# Searching crystals that contain copper for one with the wanted minimum direct gap

To find which of 9 crystals that contain copper has a minimum direct gap within 0.030 eV of 0.793 eV, I calculated the candidates in turn with LDA, using Quantum ESPRESSO. The atomic positions and cells were taken from a prior PBE+D3(BJ) relaxation.

Here are the candidates with their mean atomic mass, which I had beforehand:

| candidate | mean atomic mass (u) |
|---|---|
| CuI (P3m1) | 95 |
| GaCuBr4 (P2/m) | 75 |
| AlCuBr2Cl2 (Cm) | 54 |
| Cu2ICl (P4mm) | 72 |
| GaCuBr2Cl2 (Cm) | 61 |
| Na2CuBr2Cl (P3m1) | 51 |
| Cu2WSe2S2 (Fmm2) | 76 |
| Li2CuBr2Cl (P3m1) | 45 |
| ScCuBr2Cl2 (Cm) | 57 |

The choice was guided by earlier results on crystals that contain copper: those with a higher mean atomic mass mostly have a smaller minimum direct gap. I started with Na2CuBr2Cl, whose minimum direct gap came out at 1.411 eV. That was too high. I tried Cu2ICl next, with a mean atomic mass of 72 u, which is higher, and found 0.793 eV. That makes this the crystal I was after, matching 0.793 eV closely enough.